Question: at which pressure does the mean nearest-neighbour distance of CoNiRu2Si8 (P2/m) reach 2.3478 Å, within 0.0020 Å? Answered by calculations with PET-OMat-S in UPET. Runs can be made only at 0, 1.5, 3 and 6 GPa.

First run, at 1.5 GPa: 2.3403 Å.

Result so far: too low. Known relation: pressure usually brings the atoms closer together. Next setting accordingly: 0 GPa. Value: 2.3485 Å.

This is within the tolerance, and the search ends.